Question: at which biaxial strain in the (001) plane does Pt4Ru (I4/mmm) reach a mean nearest-neighbour distance of 2.751 Å, to within 0.002 Å? The answer comes from PBE calculations run in VASP. We only have calculations at -1.5, -0.75, 0, +0.75 and +1.5 %, so those are the settings to choose from.

A first calculation at 0 % comes out at 2.734 Å.

The value so far is too low. Since stretching a crystal usually moves its atoms apart, the next setting to try is +1.5 %, which gives 2.752 Å. This is close enough to the target of 2.751 Å, and the search ends after two runs.